# The Young's modulus of crystals that contain germanium: a screening

Among 9 crystals that contain germanium, we look for one that reaches a Young's modulus of 84 GPa, within 5 GPa, calculating each candidate with PET-OMat-S in UPET 0.3.1.

We know the volume per atom of each candidate from earlier calculations, and the table shows these values.

```
candidate            volume per atom (Å³)
LaAlAu3Ge (P2/m)                   20.638
SiGe5SnC5 (Pm)                     14.366
CoNi6PdSi4Ge4 (Cm)                 13.196
YCo6Ge6 (P6/mmm)                   13.593
GeB4 (R-3m)                         9.581
CoNiPt2Ge4 (Pm)                    15.192
MgGeAs2 (Pna2_1)                   25.648
Si11GeC2 (R3m)                     17.585
SrHfRu2Ge2 (Pmn2_1)                19.488
```

Earlier results for crystals that contain germanium guide the search. In these crystals, the Young's modulus is mostly lower when the volume per atom is larger.

We begin with GeB4 and obtain 252 GPa.

A larger volume per atom should bring the value down, so we try LaAlAu3Ge (20.638 Å³) and find 81 GPa.

With this result, the search has found the crystal it needs.